Which of 11 crystals of three elements has a minimum direct gap of 0.864 eV, within 0.200 eV? To find out, I calculated the minimum direct gap of the candidates one at a time with mBJ in VASP. The crystal structures had been relaxed beforehand with PBEsol. For all candidates the mean atomic mass was already available, as follows:

| candidate | structure | mean atomic mass (u) |
|---|---|---|
| NaHO | P2_1/m | 13.33 |
| Sc3TaO7 | C222_1 | 38.89 |
| ScAl2N3 | Immm | 23.49 |
| CdSiO3 | C2/m | 37.70 |
| Ta3VS10 | P-4 | 65.31 |
| HfTiO4 | Pc | 48.39 |
| KCdAs | P4/nmm | 75.48 |
| Pb5TeS4 | I4/m | 129.18 |
| Zr3HfO8 | Amm2 | 48.35 |
| ZrGeO4 | Cmmm | 37.98 |
| Li2ZrO3 | C2/c | 25.52 |

Earlier results for crystals of three elements show that those with a higher mean atomic mass mostly have a smaller minimum direct gap. I used this to guide the choice of candidates.

The first calculation, for KCdAs, gave 1.449 eV. To bring the value down, the next crystal needed a higher mean atomic mass. I took Pb5TeS4, with 129.18 u, and the result was 0.867 eV. The search can stop here, as this crystal matches the target value, 0.864 eV.